PBE calculations in VASP locate the biaxial strain in the (10-10) plane that gives Zr (hcp) a density of states near the Fermi level of 1.06 states/eV per atom, within 0.01 states/eV per atom. The available runs cover 0, +1, +2 and +3 % and no settings in between.

We start at 0 % and obtain 1.03 states/eV per atom. The first run takes the outermost setting and undershoots the target. With settings available on one side only, +2 % comes next and produces 1.10 states/eV per atom.

From the last two runs, a linear estimate gives about +0.9 %. The closest setting is +1 %, and it gives 1.06 states/eV per atom. The result lies within the tolerance, which ends the search after three runs.